Question: for which pressure is the density of AlRu (CsCl type) equal to 8.14 g/cm³, within 0.01 g/cm³? I settle it with calculations at the PBEsol level in the unnamed plane-wave code. The settings available to me are -2, -1, 0, 0.3, 0.7, 1.5, 2.1, 3, 4.5, 5, 7.5, 9, 10, 15, 22.5 and 30 GPa, and nothing in between.

At 3 GPa I obtain 8.17 g/cm³. So far the value is too high. From physics, pressure raises the density. I therefore continue with 0 GPa, and the result is 8.06 g/cm³. A straight line through the last two runs reaches the target at about 2.18 GPa. The nearest available setting is 2.1 GPa, which gives 8.14 g/cm³. With this I have met the target of 8.14 g/cm³ after three runs.

I collect all of these runs in the following table, in the order in which I made them.

\begin{tabular}{lr}
\hline
pressure (GPa) & density (g/cm³) \\
\hline
3 & 8.17 \\
0 & 8.06 \\
2.1 & 8.14 \\
\hline
\end{tabular}